The task is to find, among 10 crystals of space group Imma, one whose band gap is 0.76 eV to within 0.04 eV. Each candidate is calculated separately with PBEsol in GPAW 26.7.0.

The formation energy of the candidates, from earlier calculations, is as follows.

| candidate | formation energy (eV/atom) |
|---|---|
| TiZnO3 | -2.3643 |
| ZrSnS4 | -0.9540 |
| TiSnS4 | -0.8350 |
| Pb2TeSe | -0.4310 |
| CaTa2SnO7 | -2.6699 |
| HfSnS4 | -0.9646 |
| MnFe2Co | 0.0465 |
| BaPdS2 | -1.0836 |
| ScAlN2 | -1.5891 |
| SiGeC | 0.6909 |

In crystals of space group Imma, as earlier results show, the band gap is mostly smaller where the formation energy is higher. This points to which candidate to take.

Our first choice is ZrSnS4, and its band gap is 0.31 eV. Since the value is too low, we choose ScAlN2, whose formation energy is lower, at -1.5891 eV/atom. Its result is 0.77 eV. No further crystals need to be checked, since this one is within the tolerance of the target.